Search among films with (11-20) faces for a target electron affinity

To find which of 11 films with (11-20) faces reaches an electron affinity of 2.487 eV within 0.070 eV, the electron affinity is calculated for one candidate after another with HSE06@PBE in GPAW 26.7.0. Before these calculations, all structures were relaxed with PBEsol. Previously calculated band gap for each candidate:

```
candidate,crystal structure,film,band gap (eV)
CaMgS2(11-20),R-3m,5.7 Å,2.50
AlBP2(11-20),P3m1,10.5 Å,1.44
ZnTe(11-20),wurtzite,8.6 Å,2.98
ZnHgS2(11-20),P3m1,7.9 Å,2.51
MgPbSeS(11-20),R3m,6.0 Å,1.50
GeSe(11-20),R3m,21.5 Å,0.66
MgCdTeS(11-20),–,"8 Å, Te at the surface",2.09
MgZn3O4(11-20),P3m1,6.5 Å,3.56
Cs2HF(11-20),R-3m,6.5 Å,3.14
GaAlP2(11-20),R3m,7.7 Å,1.99
MgCdSe2(11-20),R-3m,7.9 Å,1.39
```

For films with (11-20) faces, previous results link a larger band gap to a smaller electron affinity in most cases, which informs the next choice. The first candidate is GeSe(11-20), with a calculated electron affinity of 4.099 eV. The result exceeds the target. Next is a crystal with a larger band gap, MgCdTeS(11-20) (2.09 eV), which gives 3.406 eV. Too high. The next choice is Cs2HF(11-20), whose band gap is larger at 3.14 eV. It yields 0.722 eV. Joining the last two results by a straight line, the target corresponds to a band gap near 2.45 eV. Next is CaMgS2(11-20), at 2.50 eV, giving 2.459 eV. This crystal meets the criterion, so no further candidates are checked.